# Matching a wanted volume per atom within crystals of four elements

The search covers 10 crystals of four elements. Target: a volume per atom of 26.3 Å³, within 0.6 Å³. Each candidate is calculated in turn, with PBE in VASP 6.6.1. Each candidate's mean atomic mass is listed below. No calculation is needed for it.

```
candidate,structure,mean atomic mass (u)
MnZnSn2O6,R3,45.4
RbCd2AsS,I-4m2,83.5
ScAlBr4Cl2,P-1,57.8
YScInN3,P-3m1,48.5
Tm2CrPtGe2,Pmmn,121.7
Er3CrBeS7,P6_3,65.6
NdAl4Fe4Ni4,I4/mmm,54.6
ZnCd2Se2S,Imm2,80.0
Ga2In3Sb2P3,Cm,82.0
Fe3WMo2Ge2,Pmm2,86.1
```

Among crystals of four elements, a higher mean atomic mass mostly goes with a larger volume per atom. Earlier results show this. The choice of candidate follows it.

Candidate one is RbCd2AsS. Result: 33.2 Å³. That is too high. The next candidate has a lower mean atomic mass: Er3CrBeS7, at 65.6 u. It gives 19.5 Å³. Linear estimate for the mean atomic mass: about 74.5 u. Nearest remaining candidate: ZnCd2Se2S, at 80.0 u. Result: 26.3 Å³. This is the crystal sought. The search ends after three runs.